Target uniaxial stress of HgRu2Si (P4/mmm) and the corresponding strain along [110] under uniaxial stress

At what strain along [110] under uniaxial stress does HgRu2Si (P4/mmm) have a uniaxial stress of −5.3 GPa, within 0.5 GPa? This is determined by calculation, using PBEsol in GPAW. Calculations can only be run at the following settings: -2.4, -1.2, +1.2 and +2.4 %.

A first calculation at +1.2 % yields 2.5 GPa. The result stands too high, and more stretching needs more tensile stress. On that basis −1.2 % is chosen next and gives −2.5 GPa. A straight line through the last two runs suggests −2.5 %. The nearest setting that can be used is −2.4 %, giving −5.1 GPa. This meets the target of −5.3 GPa within tolerance. The search is complete after three runs.